For Al (diamond), we search for the volume per atom that brings the pressure to 0.2 GPa within 0.4 GPa. Each run is an RPBE calculation in VASP. The choice is limited to 25.046, 27.203, 28.337, 29.471 and 30.604 Å³. Runs at other settings are not possible.

The search begins at 30.604 Å³, with a result of -2.3 GPa.

The result so far is too low, and a smaller volume means a higher pressure. On that basis the search continues with 28.337 Å³, which returns -0.1 GPa. That is close enough to the target of 0.2 GPa, and the search stops after two runs.